The study searches 10 crystals that contain gallium for one with an effective electron mass of 0.05 mₑ, within 0.01 mₑ. We compute the effective electron mass for one candidate after another, using PBEsol in ABINIT 10.8.3. From earlier calculations, the minimum direct gap of each candidate is known:

| candidate | structure | minimum direct gap (eV) |
|---|---|---|
| Al2GaInO6 | R3 | 3.4 |
| Al2Ga2InN5 | R3m | 1.0 |
| GaBP2 | R3m | 1.2 |
| Zn2Al3GaO8 | R-3m | 3.6 |
| Al2GaN3 | I4/mmm | 3.5 |
| RbHf2GaO6 | P4/mmm | 1.8 |
| MgScGaO4 | Imma | 3.4 |
| LuGaO3 | R3c | 3.6 |
| Ga3As2P | Pmm2 | 0.8 |
| MgGa2O4 | Imma | 2.6 |

Among crystals that contain gallium, a larger minimum direct gap mostly goes with a larger effective electron mass, according to earlier results. The search uses this to pick the next candidate.

1. We begin with Al2Ga2InN5, which gives 0.18 mₑ.
2. Too high. The next candidate, Ga3As2P, has a smaller minimum direct gap (0.8 eV) and yields 0.05 mₑ.

That matches the target of 0.05 mₑ, and the search stops after two runs.